For PbZrO3 (Amm2), the biaxial strain in the (001) plane is sought at which the minimum direct gap equals 2.873 eV, with a tolerance of 0.008 eV. The values are obtained from calculations with PBE in VASP. Only the settings -2.4, -1.2, 0, +1.2 and +2.4 % are accessible to calculation.

A first calculation is carried out at 0 % and returns 2.921 eV. As the value is too high and the direction of change is not yet known, a second run at −1.2 % is performed, with a result of 2.948 eV. A straight line through the last two runs reaches the target at about +2.1 %. The nearest available setting is +2.4 %, which gives 2.850 eV. Drawing a straight line through the two most recent runs gives an estimate of about +1.6 %. Of the available settings, +1.2 % lies nearest, and the run there gives 2.888 eV. No available setting reproduces the target of 2.873 eV within the tolerance. It lies between the results for the neighbouring settings +1.2 % and +2.4 %, of which +1.2 % comes closer, giving 2.888 eV. A straight line through the two results reaches the target at approximately +1.7 %.

The following table summarizes all runs in the order in which they were performed.

| strain (%) | minimum direct gap (eV) |
|---|---|
| 0 | 2.921 |
| −1.2 | 2.948 |
| 2.4 | 2.850 |
| 1.2 | 2.888 |